## Finding a wanted maximum zone-centre phonon frequency without LO shift among crystals of space group R-3m

Which of 12 crystals of space group R-3m has a maximum zone-centre phonon frequency without LO shift of 282 cm⁻¹, to within 30 cm⁻¹? We calculate the maximum zone-centre phonon frequency without LO shift one candidate at a time with r2SCAN in the unnamed code. From earlier calculations, the candidates have the following mean nearest-neighbour distances.

| candidate | mean nearest-neighbour distance (Å) |
|---|---|
| CaSi2 | 2.640 |
| KCd4P3 | 2.694 |
| YScIn2N4 | 2.327 |
| ThP2C | 2.000 |
| SnPb6Te7 | 3.250 |
| ZrNbC2 | 2.277 |
| Al2BiP | 2.658 |
| Nb2CN | 2.202 |
| Mg2Ni3N | 2.307 |
| GaInN2 | 2.190 |
| LaAgO2 | 2.139 |
| HfSi5N8 | 1.840 |

Among crystals of space group R-3m, a larger mean nearest-neighbour distance has in earlier results mostly gone with a lower maximum zone-centre phonon frequency without LO shift, and we use this to pick the next candidate.

For ZrNbC2, the first candidate, the maximum zone-centre phonon frequency without LO shift is 682 cm⁻¹. We need a lower value, so we choose Al2BiP with its larger mean nearest-neighbour distance of 2.658 Å. It gives 294 cm⁻¹. This crystal is the one we were looking for.